**Searching crystals of space group I-42m for a wanted transverse speed of sound**

The task was to find a crystal with a transverse speed of sound of 5.8 km/s, within 0.1 km/s, among 9 crystals of space group I-42m. Calculations used PBE in VASP, one crystal after another.

The table shows the mean nearest-neighbour distance of the candidates, as found in earlier calculations.

```
candidate	mean nearest-neighbour distance (Å)
Mg2ZnCdS4	2.42
KNbAg2S4	2.48
Si7Sn	2.40
Si7Ge	2.37
Si7Pb	2.40
Al4As3P	2.43
KAg2PS4	2.35
MgBe3O4	1.71
In4As3P	2.63
```

The choice followed earlier results for crystals of space group I-42m. In these, the transverse speed of sound was mostly lower where the mean nearest-neighbour distance was larger.

The first candidate was In4As3P. Its transverse speed of sound came out as 2.3 km/s. This was too low. We picked KAg2PS4, with a smaller mean nearest-neighbour distance of 2.35 Å. The result was 1.9 km/s. Against the rule of thumb, KAg2PS4 took us further from the target. Clearly mean nearest-neighbour distance was not the only factor. The search continued. Since the value falls short, we try MgBe3O4, whose mean nearest-neighbour distance is smaller at 1.71 Å. It gives 5.8 km/s. That result lay within the tolerance. This was the crystal looked for, found after three runs.